The question here is at which biaxial strain in the (0001) plane the band gap of LiCoO2 (P6_3mc) reaches 1.13 eV, within 0.01 eV. I answered it with PBE calculations in FLEUR. These values were computed on structures that had already been relaxed with PBEsol. I should say that runs are possible at -2.25, -1.5, -0.75 and 0 % and at nothing in between.

The first run was at -1.5 %, with a result of 1.19 eV. That is too high, and from one run alone it isn't clear which way to go, so the second run was at 0 %. It gave 1.13 eV. With 1.13 eV at 0 %, the target is met. In all, this took two runs.